The question is at which biaxial strain in the (0001) plane the transverse speed of sound of GaBSbP (P3m1) reaches 3.550 km/s, within 0.005 km/s. Calculations with PBEsol in Quantum ESPRESSO answer it. The only settings that can be computed are 0, +1.5, +3 and +4.5 %.

The search starts at 0 %. The result is 3.578 km/s.

With the starting setting at the edge of what is available and its result above the target, the search can only proceed in one direction. It moves to +3 %, where the calculation returns 3.536 km/s.

A linear estimate from the last two runs puts the target near +2.0 %. The closest setting that can be used is +1.5 %. The run there gives 3.562 km/s.

The settings +1.5 % and +3 % are neighbours. The target of 3.550 km/s lies between their results. Neither result is within the tolerance. The closer one comes from +1.5 %, with 3.562 km/s. A straight line between the two results reaches the target at about +2.2 %.

The table below lists all runs described above, in the order in which they were made.

| strain (%) | transverse speed of sound (km/s) |
|---|---|
| 0 | 3.578 |
| 3 | 3.536 |
| 1.5 | 3.562 |